A search among crystals that contain aluminium for a given density

We search 12 crystals that contain aluminium for a density of 6.73 g/cm³. The tolerance is 0.30 g/cm³. Candidates are calculated one after the other with WC in Quantum ESPRESSO. We already know the mean atomic mass of all candidates. The table shows it.

```
candidate,structure,mean atomic mass (u)
ScAlN2,P4/mmm,25.0
ZnAl2O4,spinel,26.2
AlGaAsP,Pmm2,50.7
MgAl,Fd-3m,25.6
AlSb,rock salt,74.4
AlIn3P4,P-43m,61.9
AlPt,CsCl type,111.0
Al2SbAs,P4/mmm,62.7
LaAlO3,cubic perovskite,42.8
Al2Co,antifluorite,37.6
AlCoAgIr,F-43m,96.5
GaAlAs2,P4/mmm,61.6
```

For crystals that contain aluminium, mean atomic mass and density mostly rise together in earlier results. A higher mean atomic mass therefore suggests a higher density.

First, ZnAl2O4: the density is 4.57 g/cm³. Since the value is too low, we try LaAlO3. Its mean atomic mass of 42.8 u is higher. The result is 6.57 g/cm³. The result is close enough to 6.73 g/cm³, so this is the crystal looked for.